Density as a selection criterion for crystals that contain mercury

Among 11 crystals that contain mercury, one is sought whose density lies within 0.300 g/cm³ of 7.543 g/cm³. The density is obtained candidate by candidate from PBEsol calculations in GPAW.

For all candidates the mean atomic mass is available in advance:

```json
[
  {"candidate": "GaAgHg2S4 (Pmn2_1)", "mean atomic mass (u)": 88.4},
  {"candidate": "ZnHg3 (I4/mmm)", "mean atomic mass (u)": 166.8},
  {"candidate": "Cs4Ni3HgF12 (R-3m)", "mean atomic mass (u)": 56.8},
  {"candidate": "MgHgSe2 (P-4m2)", "mean atomic mass (u)": 95.7},
  {"candidate": "Ag2HgBi (F-43m)", "mean atomic mass (u)": 156.3},
  {"candidate": "Li3Hg (Fm-3m)", "mean atomic mass (u)": 55.4},
  {"candidate": "Hg8SeS7 (P3m1)", "mean atomic mass (u)": 119.3},
  {"candidate": "Ca4Li2CdHg (R-3m)", "mean atomic mass (u)": 60.9},
  {"candidate": "CsHgCl3 (cubic perovskite)", "mean atomic mass (u)": 88.0},
  {"candidate": "MgHg (R-3m)", "mean atomic mass (u)": 112.4},
  {"candidate": "AlHg (WC type)", "mean atomic mass (u)": 113.8}
]
```

Earlier results for crystals that contain mercury show that those with a higher mean atomic mass mostly have a higher density. This guides the choice of candidate.

The first candidate is Li3Hg, with a density of 5.379 g/cm³. With the result below the target, CsHgCl3 follows, having a mean atomic mass of 88.0 u, which is higher. Its result is 4.971 g/cm³. CsHgCl3 does not follow the expected tendency: its result moves away from the target, so factors other than the mean atomic mass play a part. With the result below the target, Hg8SeS7 follows, having a mean atomic mass of 119.3 u, which is higher. Its result is 7.606 g/cm³. As the value meets the target of 7.543 g/cm³ within the tolerance, the search ends with this crystal.